At which biaxial strain in the (001) plane does the minimum direct gap of Mg4ZnO5 (I4/mmm) reach 3.56 eV? We allow a tolerance of 0.01 eV and find the answer with PBEsol calculations in Quantum ESPRESSO. It helps to know from the start that runs are possible only at -1.2, 0, +1.2 and +2.4 % and at no setting in between.

As a starting point we choose −1.2 %, and the calculation gives 3.72 eV. A value that is too high at an extreme setting narrows the search a good deal: only the settings on one side are left. Following this, we move on to 0 %. The calculation gives 3.64 eV. The last two runs define a straight line, and that line reaches the target near +1.2 %. The closest setting on offer is +1.2 %. It gives 3.55 eV. Because this is within the tolerance, the search is finished after three runs.